### Reaching a target lattice parameter c in GeBi2Te2S2 (I-4m2) by adjusting the pressure

We seek the pressure at which GeBi2Te2S2 (I-4m2) has a lattice parameter c of 11.57 Å, to within 0.03 Å. The answer comes from MACE-MPA-0 calculations run in MACE. The accessible settings are limited to 0, 2, 4, 6 and 8 GPa.

The search begins at 4 GPa, which yields 11.78 Å.

Because pressure usually shortens the lattice parameters, the search can respond to a value that is too high in a definite way. It continues with 6 GPa. That run gives 11.66 Å.

Drawing a straight line through the two latest points places the target near 7.5 GPa. The run is made at 8 GPa, the nearest available setting, and gives 11.56 Å.

The target of 11.57 Å is thus met within the tolerance. The search ends after three runs.